### Locating a crystal with a given minimum direct gap among crystals that contain cadmium

We search 12 crystals that contain cadmium for a minimum direct gap of 1.82 eV, with a tolerance of 0.08 eV, calculating one candidate at a time with r2SCAN in VASP 6.6.1. The geometries come from an earlier relaxation with PBEsol. For every candidate, the mean atomic mass is already known and is given in the following table.

<table>
<tr><th>candidate</th><th>mean atomic mass (u)</th></tr>
<tr><td>VCdBiO6 (P-1)</td><td>52.0</td></tr>
<tr><td>VCdAsO6 (P-1)</td><td>37.1</td></tr>
<tr><td>Cd3HgTe4 (P-43m)</td><td>131.0</td></tr>
<tr><td>K4CdAs2 (R-3m)</td><td>59.8</td></tr>
<tr><td>MgZnCd2Te4 (P3m1)</td><td>103.1</td></tr>
<tr><td>Mg2Cd4Te3Se3 (P3m1)</td><td>93.2</td></tr>
<tr><td>CdFe2O4 (I4_1/amd)</td><td>41.2</td></tr>
<tr><td>MgAlGa3CdO8 (R3m)</td><td>35.8</td></tr>
<tr><td>Mg2ZnCdTe4 (P3m1)</td><td>92.1</td></tr>
<tr><td>Zn2Be3Cd2Te7 (R3m)</td><td>91.1</td></tr>
<tr><td>Lu2CdSe4 (spinel)</td><td>111.2</td></tr>
<tr><td>Mg2ZnCdO4 (C2/m)</td><td>36.3</td></tr>
</table>

For crystals that contain cadmium, previous calculations suggest that as the mean atomic mass rises, the minimum direct gap tends to fall. We choose the next candidate on that basis. First, Mg2ZnCdTe4 is calculated, giving a minimum direct gap of 1.70 eV. To bring the value up, we pick a crystal with a lower mean atomic mass: Zn2Be3Cd2Te7, at 91.1 u. This gives 1.87 eV. The target of 1.82 eV is met within the tolerance, so this is the crystal we wanted.